The task here is to pick out, from 12 crystals of space group P3m1, one with an effective hole mass of 0.21 mₑ to within 0.04 mₑ. The effective hole mass is calculated one crystal after another, using GLLB-SC in GPAW. These runs start from structures that PBE had already relaxed.

Here is the minimum direct gap for each candidate, taken from earlier calculations.

```
candidate,minimum direct gap (eV)
Zn3CdSe2S2,1.590
ZrSiC2,1.778
Al2GaAs3,1.679
MgZn2O3,3.066
ZnBeCdTe3,1.801
Al3SbAs2,1.444
YAl3Ga2N6,3.655
Si7PbC8,1.042
YAl4BN6,4.272
ZnBeCdS3,3.155
Zn2CdHg3S6,0.949
Zn3HgS4,1.786
```

Among crystals of space group P3m1, a larger minimum direct gap has mostly gone with a larger effective hole mass in earlier results, so the search uses that as a guide. First candidate: ZnBeCdTe3. Its effective hole mass comes out at 0.29 mₑ. The result is above the target, so the next candidate should have a smaller minimum direct gap. Al2GaAs3 has 1.679 eV and comes out at 0.20 mₑ. That is the one. Finished after two runs.